Finding a target band gap among crystals of space group Pmn2_1 that contain selenium

The question was which of 10 crystals of space group Pmn2_1 that contain selenium had a band gap of 2.544 eV, within 0.100 eV. We calculated the band gap one candidate at a time, with r2SCAN in VASP. The geometries came from an earlier relaxation with PBEsol.

For each candidate, the mean atomic mass was known in advance. The table gives it.

| candidate | mean atomic mass (u) |
|---|---|
| MgCdSe2 | 74 |
| MgZnSe2 | 62 |
| AlAuSeS | 84 |
| CdPbSe2 | 119 |
| Sb2SeSI2 | 101 |
| GaAgSe2 | 84 |
| TaSeO | 92 |
| CdSeO4 | 43 |
| LiBiTeSe | 106 |
| AlInSe2 | 75 |

Earlier results for crystals of space group Pmn2_1 that contain selenium showed a pattern. Those with a higher mean atomic mass mostly had a smaller band gap. This guided the choice.

GaAgSe2 was calculated first. The band gap was 0.000 eV. The result was below the target. We chose CdSeO4, whose mean atomic mass was lower at 43 u. It gave 2.762 eV. Above the target. A crystal with a higher mean atomic mass was needed. We took MgZnSe2 (62 u), which gave 2.547 eV. That was within the tolerance, so this crystal was the one sought. No more crystals were tried.